## Searching films that contain titanium for a target ionisation energy

Among 10 films that contain titanium, we look for one whose ionisation energy equals 7.475 eV to within 0.100 eV. The ionisation energy is calculated with PBEsol in ABINIT, one candidate after another.

The following table summarises the band gap for all candidates, as obtained in earlier calculations.

\begin{tabular}{lrrr}
\hline
candidate & crystal structure & film & band gap (eV) \\
\hline
Ti3Se2O4(001) & – & 7 Å, Se at the surface & 0.6 \\
Ti2SeO3(101) & – & 10 Å, Se at the surface & 0.9 \\
Ti3S2O4(001) & – & 7 Å, S at the surface & 1.1 \\
RbTiPBr2(11-20) & P-6m2 & 4.2 Å & 0.6 \\
TiSiC2(11-20) & R3m & 6.3 Å & 0.8 \\
TiSnS4(110) & – & 8 Å, S at the surface & 0.6 \\
TiO2(10-11) & P3\_121 & 3.9 Å & 2.7 \\
HfTiO4(100) & C2 & 4.9 Å & 3.9 \\
BaTiAg2Se4(001) & I222 & 8.4 Å & 1.1 \\
BaTiS4(110) & C2/c & 12.7 Å & 1.3 \\
\hline
\end{tabular}

Among films that contain titanium, a larger band gap has mostly gone together with a higher ionisation energy in earlier results. We use this trend to decide which candidate to try next. The search opens with TiSiC2(11-20), whose calculated ionisation energy is 4.307 eV. To raise the result, a candidate with a larger band gap is selected: TiO2(10-11) (2.7 eV), giving 7.464 eV. Since this is within the tolerance of the target, this crystal is the one we were looking for.